For Si2Ge (P-3m1), we seek the biaxial strain in the (0001) plane that yields a minimum direct gap of 0.636 eV to within 0.040 eV, by means of PBEsol calculations in GPAW 26.7.0. Runs are available exclusively at 0, +1.2, +2.4 and +3.6 %, and no intermediate settings were examined.

A first run is performed at 0 % and gives 1.129 eV.

The starting setting lay at the end of the available range and produced a value that was too high. Only settings on one side are thus admissible, and +1.2 %, tested next, gives 0.904 eV.

The last two runs, joined by a straight line, indicate a setting of about +2.6 %. The nearest available choice is +2.4 %, returning 0.636 eV.

The result agrees with 0.636 eV to within the tolerance, so the search ends here, after three runs in total.